**Biaxial strain in the (0001) plane and the volume per atom of BN (P6_3/mmc)**

The question addressed here is at which biaxial strain in the (0001) plane the volume per atom of BN (P6_3/mmc) comes to 8.63 Å³, allowing a deviation of 0.05 Å³. Calculations with r2SCAN+rVV10, run in VASP, are used to answer it. The settings available for runs are -2.4, -1.2, 0, +1.2 and +2.4 %, and each run uses exactly one of them.

The first run, at 0 %, gives 8.85 Å³. The result up to here was too high. Given that stretching a crystal usually gives it more volume, the appropriate next setting was -1.2 %, and it gave 8.61 Å³. This is within the tolerance of the target, so the search ended here after two runs.